For NaScNCl (R3m), the lattice parameter c depends on the share of Na replaced by Li. Runs with PBEsol in VASP are used to find where it equals 18.9552 Å, within 0.0700 Å. Calculations can be run only at the settings 0, 33.3, 66.7 and 100 %.

At 100 %, the calculation yields 17.5529 Å. With the first run at the edge of the range and its value too low, one side of the range is closed. The next run is at 66.7 %. Its value is 18.3923 Å. The last two runs define a straight line. It meets the target at roughly 44 %, so the next run is at 33.3 %. The value is 18.9602 Å. This lies within the tolerance. The search ends here.

The runs discussed so far are summarised in the table below, in the sequence in which they were performed.

\begin{tabular}{lr}
\hline
share replaced (\%) & c (Å) \\
\hline
100 & 17.5529 \\
66.7 & 18.3923 \\
33.3 & 18.9602 \\
\hline
\end{tabular}